### Search over thickness of a film with (001) faces for a chosen electron affinity of TiO2 (Pbcn)

LDA calculations in CP2K are used to find the thickness of a film with (001) faces at which TiO2 (Pbcn) has an electron affinity of 4.78 eV, to within 0.01 eV. Calculations can be done at 4.9, 7.3, 9.8 and 12.2 Å only.

Starting at 4.9 Å, the result is 4.83 eV. With the first run at one end of the range and its value too high, there is only one direction left to search. 7.3 Å comes next and yields 4.78 eV. This meets the target within the tolerance, and no further runs are needed.